# Finding the share of Al replaced by Y that gives Al2O3 (R-3c) the wanted formation energy

At what share of Al replaced by Y does Al2O3 (R-3c) reach a formation energy of −3.42 eV/atom, within 0.01 eV/atom? To find out, I run calculations with PBEsol in GPAW 26.7.0. The calculations can be set up at 0, 25, 50, 75 and 100 %, and at no other settings.

First run: at 25 %, the value is −3.15 eV/atom. The result lies above the target, and the direction is not yet known. A run at 0 % gives −3.06 eV/atom. This made things worse, so I switch to the other side and run at 50 %, which gives −3.39 eV/atom. That moved toward the target without reaching it. Going further, to 75 %, gives −3.42 eV/atom. With this result inside the tolerance, the search is complete after four runs.